Here we ask which of 17 crystals of space group Pm that contain ruthenium comes within 8.00 cm⁻¹ of a maximum zone-centre phonon frequency without LO shift of 312.22 cm⁻¹. Calculations with SevenNet-l3i5 in SevenNet are run for one candidate after another.

For each candidate, the mean nearest-neighbour distance is already known from earlier calculations. The values are collected in the following table.

```
candidate    mean nearest-neighbour distance (Å)
CoRu                                       2.508
Ni3RuSi3Ge                                 2.341
Pd2PtRuSi4                                 2.432
Co2Ru2Si3Ge                                2.355
Ru4Si3Ge                                   2.447
PdPt2RuSi4                                 2.434
NiPd2RuSi4                                 2.391
PtIr2RuSi4                                 2.438
TiNb3Ru5W                                  2.626
Ni6Ru2Si3Ge                                2.338
TiIrRu2Si4                                 2.480
TiCo3Ru3Mo                                 2.549
HfTiNb3Ru5                                 2.695
PdRu3Si2Ge2                                2.451
TiTaNb3Ru5                                 2.640
NiRu3Si3Ge                                 2.413
CoNi2RuB4                                  1.966
```

Among crystals of space group Pm that contain ruthenium, a larger mean nearest-neighbour distance usually goes with a lower maximum zone-centre phonon frequency without LO shift, according to earlier results. This helps us decide which candidate to try next.

The search opens with TiNb3Ru5W, whose calculated maximum zone-centre phonon frequency without LO shift is 213.18 cm⁻¹. Too low. The next candidate should have a smaller mean nearest-neighbour distance, so we pick TiIrRu2Si4, with 2.480 Å, and get 409.96 cm⁻¹. From a straight line through the previous two results, the target should sit at a mean nearest-neighbour distance near 2.553 Å. The best match left is TiCo3Ru3Mo, whose mean nearest-neighbour distance is 2.549 Å, and it gives 264.48 cm⁻¹. A linear estimate from the last two results suggests a mean nearest-neighbour distance of roughly 2.526 Å. CoRu, with 2.508 Å, is the nearest candidate left, and its result is 308.98 cm⁻¹. This is the crystal we were looking for.